Question: at which biaxial strain in the (010) plane does the strain normal to the plane of Ge4SnTe4Se (Cm) reach −0.5 %, within 0.1 %? Calculations with r2SCAN in VASP answer it. We can run at -2, -1, +1 and +2 % only.

At −1 %, the first run gives 0.4 %. The current result is too high. This points to +1 %, because a crystal that is stretched in a plane usually gets thinner across it, and the run at +1 % gives −0.5 %. This is within tolerance of the target, so the search ends.